### On the biaxial strain in the (001) plane required for a given volume per atom of W3Mo3B2P2 (Amm2)

At what biaxial strain in the (001) plane does the volume per atom of W3Mo3B2P2 (Amm2) reach 13.20 Å³, to within 0.03 Å³? This question is addressed here by calculations with PBE in SIESTA. The set of settings at which calculations were possible is limited to -2, -1, 0, +1 and +2 %.

At 0 %, the initial run yields 13.03 Å³. Given that the present result is too low, and given that stretching a crystal usually gives it more volume, the appropriate next setting is +1 %. It gives 13.19 Å³. The target is thus reached within the tolerance, and the search ends here.